Matching a wanted minimum optical phonon frequency within crystals of four elements

Candidates: 10 crystals of four elements. Target minimum optical phonon frequency: 89.9 cm⁻¹, within 3.0 cm⁻¹. Method: r2SCAN in the unnamed code, one candidate at a time.

The table lists the volume per atom for each candidate. The values come from earlier calculations.

| candidate | volume per atom (Å³) |
|---|---|
| WMoSiB (P3m1) | 12.97 |
| Mg2GaAgTe4 (I-42m) | 32.26 |
| Cu2ZnSnS4 (P-42c) | 19.83 |
| InAgGeSe4 (I-4) | 26.70 |
| Ga6SbAs3P2 (P3m1) | 22.85 |
| BaYSe2F (P4/mmm) | 27.20 |
| TlAgHg2Te4 (I-42m) | 35.40 |
| Zr2HfTiO8 (I-42m) | 11.01 |
| Ga3BP3N (Cm) | 15.81 |
| AlInB2P4 (Amm2) | 16.86 |

For crystals of four elements, volume per atom and minimum optical phonon frequency tend to move in opposite directions. Earlier results show a larger volume per atom mostly paired with a lower minimum optical phonon frequency. This steers the choice.

1. Ga6SbAs3P2 is calculated first. It gives 37.5 cm⁻¹.
2. Too low. WMoSiB, with a smaller volume per atom of 12.97 Å³, comes next. It yields 172.0 cm⁻¹.
3. Fitting a straight line to the last two points gives a volume per atom of about 19.00 Å³. Cu2ZnSnS4, at 19.83 Å³, is the nearest match left. It yields 66.7 cm⁻¹.
4. By a linear estimate, the target lies near a volume per atom of 18.32 Å³. The next candidate is AlInB2P4 (16.86 Å³), the closest left. It gives 64.9 cm⁻¹.
5. Against expectation, AlInB2P4 moved the result away from the target. The volume per atom does not explain everything. Since the result is too low, we choose a crystal with a smaller volume per atom. This is Ga3BP3N, at 15.81 Å³. Its result is 89.8 cm⁻¹.

This is the crystal that was looked for. The search took five runs.